# Search among crystals that contain boron for a target degree of spin polarisation near the Fermi level

I looked for a crystal among 12 crystals that contain boron with a degree of spin polarisation near the Fermi level of 16.23 %, within 3.00 %, calculating the degree of spin polarisation near the Fermi level for one candidate at a time with r2SCAN in VASP. The volume per atom of each candidate is known from earlier calculations and is listed below.

```
candidate         volume per atom (Å³)
FeB (Cmcm)                       8.073
Fe2B (I4/mcm)                    9.147
FeCo2NiB4 (Amm2)                 7.758
FeCo2NiB4 (Pm)                   7.749
EuB6 (Pm-3m)                    10.219
AlInFe4B4 (Cmmm)                 9.738
Mn4AlInB4 (Cmmm)                10.566
PrB6 (Pm-3m)                    10.147
CeB6 (Pm-3m)                     9.973
Fe3CoB4 (Pm)                     7.964
TiBO3 (R-3c)                     9.379
Fe2MoB4 (Immm)                   8.271
```

In earlier results for crystals that contain boron, the ones whose volume per atom is larger mostly have a degree of spin polarisation near the Fermi level that is higher. This trend, which I apply only within crystals that contain boron, guided the choice. Starting with CeB6, I obtain 77.21 %. Because this is too high, I picked FeCo2NiB4 (Amm2) next, with a smaller volume per atom (7.758 Å³). The calculation yields 6.36 %. The last two results, joined by a straight line, point to a volume per atom of about 8.067 Å³. Among those left, FeB is closest, at 8.073 Å³. It yields 48.88 %. To bring the result down, I turned to Fe3CoB4, which has a smaller volume per atom of 7.964 Å³. Its result is 28.54 %. I stopped the search at this point. The results and the search rule put the wanted volume per atom between 7.758 Å³ and 7.964 Å³, but no untried candidate lies in this interval. Of the crystals I computed, FeCo2NiB4 (Amm2) came closest, at 6.36 %.